Target for Co4Ni5Cu3 (Pmm2): density of 9.351 g/cm³, tolerance 0.040 g/cm³. The setting varied is pressure. Calculations use EAM in LAMMPS. The grid of settings is fixed at 0, 5, 10, 15 and 20 GPa, so every run has to use one of these.

Starting at 0 GPa: 8.900 g/cm³. Current result: too low. Because pressure raises the density, 10 GPa is the setting to try next. The run gives 9.372 g/cm³. This is within tolerance of the target, so the search ends. An interpolation puts exactly 9.351 g/cm³ at roughly 9.56 GPa.